The mean nearest-neighbour distance of ZnO (wurtzite) as a function of strain along [1-100] under uniaxial stress

The question addressed is which strain along [1-100] under uniaxial stress brings the mean nearest-neighbour distance of ZnO (wurtzite) to 1.963 Å, within 0.001 Å. Answers are obtained from PBE+U calculations carried out in VASP. Calculations are available only at the following settings: -1.6, -0.8, 0, +0.8 and +1.6 %.

The first run, at 0 %, gives 1.965 Å. The result up to this point is too high. Given that stretching a crystal usually moves its atoms apart, the setting -1.6 % is examined next. It gives 1.960 Å. Drawing a straight line through the two most recent points, one expects the target at roughly -0.64 %. The run at -0.8 %, the nearest available setting, gives 1.963 Å. This agrees with the target of 1.963 Å within the tolerance, and the search ends after three runs.

For reference, all runs discussed so far are collected below, in chronological order.

```
strain (%)  mean nearest-neighbour distance (Å)
0                                         1.965
-1.6                                      1.960
-0.8                                      1.963
```